This search looks for the number of layers at which the minimum direct gap of WTe2 (P6_3/mmc) equals 1.208 eV, with a tolerance of 0.006 eV. The calculations are done with LDA in SIESTA. Results can be obtained at 1, 2, 3 and 4 layers, but not at intermediate settings.

Run one is made at 2 layers and gives 1.136 eV. The result lies below the target. To learn which way to move, a second run is made at 3 layers. It gives 1.104 eV. That step moved away from the target, so the search turns to 1 layer, on the opposite side. The result is 1.205 eV. The target was 1.208 eV. This result is within the tolerance, so no further run is needed.